Target mean nearest-neighbour distance: a search over crystals that contain tantalum

We searched 10 crystals that contain tantalum for a mean nearest-neighbour distance of 2.6207 Å within 0.0070 Å, calculating one candidate at a time with PBE+D3(BJ) in VASP. The known mean atomic mass of each candidate:

```
candidate           mean atomic mass (u)
Ta2Te3S (P3m1)                     129.5
TaNbTe2Se2 (P-6m2)                 114.5
TaSbP2I2 (P-6m2)                   103.1
TaMoSb2Cl2 (P-6m2)                  98.6
TaSn2Se2S4 (P-3m1)                  78.3
TaSeS (P-6m2)                       97.3
Ta2Mo2TeSe7 (P3m1)                 102.8
Ta2InBiSe8 (P2)                    109.8
Ta4MoS8 (P-3m1)                     82.8
TaWSe4 (P-3m1)                     113.4
```

The choice is guided by earlier results for crystals that contain tantalum: where the mean atomic mass is higher, the mean nearest-neighbour distance is mostly larger. We start with TaNbTe2Se2, which gives 2.6956 Å. Since the value is too high, we pick Ta2Mo2TeSe7 with its lower mean atomic mass (102.8 u) and obtain 2.5787 Å. From a straight line through the last two points, the mean atomic mass should be near 107.0 u. We choose Ta2InBiSe8, with 109.8 u, and obtain 2.6178 Å. That is within tolerance. This crystal is the one looked for, and the search ends.